# A crystal with the wanted formation energy among crystals that contain copper

This entry follows a search through 13 crystals that contain copper for a formation energy of −0.656 eV/atom, within 0.050 eV/atom. Each candidate is calculated in turn with PBEsol, using SIESTA 5.4.2.

The mean nearest-neighbour distance of every candidate is already known from earlier calculations:

| candidate | mean nearest-neighbour distance (Å) |
|---|---|
| CoCu5 (C2/m) | 2.49 |
| Cu3Ag3Sn2 (Pmm2) | 2.74 |
| NbAlCuAg (P4mm) | 2.63 |
| InCuSO (R3m) | 2.28 |
| Cu3PSe4 (P-43m) | 2.37 |
| Zn3Cu2O5 (R3m) | 1.95 |
| CaCuSi (P-62m) | 2.69 |
| ZnCuS4 (P2_1/c) | 2.19 |
| InCu2BSe4 (I-4) | 2.25 |
| Ta2FeCuO7 (C2) | 1.89 |
| LaCu2Si2 (I4/mmm) | 2.55 |
| AlCu (NiAs type) | 2.45 |
| Cu2SnO4 (I-42m) | 1.96 |

Earlier results for crystals that contain copper show that those with a larger mean nearest-neighbour distance mostly have a higher formation energy. This helps decide which candidate to try next. First up is Ta2FeCuO7. Its formation energy comes out at −2.205 eV/atom. That is too low, so next comes a crystal with a larger mean nearest-neighbour distance: LaCu2Si2, at 2.55 Å. It gives −0.607 eV/atom. That matches the target of −0.656 eV/atom, so the search ends here.